Selection by mean nearest-neighbour distance from crystals of three elements

Target: mean nearest-neighbour distance of 2.603 Å (tolerance 0.030 Å). Candidates: 12 crystals of three elements. Method: WC, SIESTA, one candidate per run. Known values of mean atomic mass for all candidates:

| candidate | structure | mean atomic mass (u) |
|---|---|---|
| GaAl3As4 | P-43m | 56.3 |
| MgHgTe2 | P3m1 | 120.0 |
| ZnIn2O4 | spinel | 51.3 |
| ZrNiCu | P-62m | 71.2 |
| ZrNi2Si2 | I4/mmm | 53.0 |
| GaInSe2 | I4/mcm | 85.6 |
| NaNbO3 | R3c | 32.8 |
| CdPbS2 | P3m1 | 95.9 |
| MgZn2N2 | P-3m1 | 36.6 |
| Hg3Te2Se | C222_1 | 156.0 |
| Cu3PtAs2 | P-4m2 | 89.3 |
| Al2AsP | R3m | 40.0 |

Trend used for selection, valid for crystals of three elements: a higher mean atomic mass usually goes with a larger mean nearest-neighbour distance, according to earlier results. The first candidate is NaNbO3. Its mean nearest-neighbour distance is 2.014 Å. This is too low, so a crystal with a higher mean atomic mass is next: MgHgTe2, with 120.0 u. It gives 2.822 Å. A straight line through the last two results puts the target at a mean atomic mass of about 96.4 u. Of the candidates left, CdPbS2 comes nearest, at 95.9 u, and it gives 2.596 Å. Search complete: this crystal meets 2.603 Å.